Among 11 crystals that contain tin, one with a minimum direct gap of 1.584 eV is wanted, to within 0.050 eV. The minimum direct gap is obtained for each candidate in turn with LDA, using GPAW 26.7.0. Each structure had first been relaxed with r2SCAN+rVV10.

Known values of mean atomic mass for the candidates are as follows.

| candidate | mean atomic mass (u) |
|---|---|
| GeSn2Se3S3 (Cm) | 71.5 |
| SnBiSbTe4 (C2/m) | 137.1 |
| PtSnSe4 (P2/m) | 104.9 |
| SnS2 (R-3m) | 60.9 |
| GeSnSe2 (Pm) | 87.3 |
| SnAsBr (P3m1) | 91.2 |
| GeSnSb4Te8 (C2/m) | 121.4 |
| PbSnS2 (Amm2) | 97.5 |
| SnTe (Cmc2_1) | 123.2 |
| MgSnS2 (P4/nmm) | 51.8 |
| SnPS3 (R-3) | 49.2 |

In earlier results for crystals that contain tin, a smaller minimum direct gap was mostly found where the mean atomic mass was higher. This relation, limited to crystals that contain tin, is used to select candidates.

First, GeSnSe2 is calculated, giving a minimum direct gap of 0.834 eV. That falls short, so the next candidate is SnPS3, with a lower mean atomic mass of 49.2 u. The calculation gives 1.584 eV. This is the crystal sought, as its value is close enough to 1.584 eV.